Finding the right pressure for a chosen lattice parameter a in FeB4 (Pnnm)

The question here is which pressure brings the lattice parameter a of FeB4 (Pnnm) to 4.39 Å, within 0.01 Å. We answer it with PET-OMAD-S calculations in UPET 0.3.1. Results can be obtained for 0, 2.5, 5, 7.5 and 10 GPa and nothing in between.

The first run, at 2.5 GPa, gives 4.45 Å. The value so far is too high. Since pressure usually shortens the lattice parameters, the next setting to try is 5 GPa, which gives 4.43 Å. The last two runs, joined by a straight line, reach the target at roughly 10.0 GPa. So the next run is at 10 GPa, the nearest setting available, giving 4.39 Å. So 10 GPa is the answer, giving 4.39 Å against a target of 4.39 Å. It took three runs in all.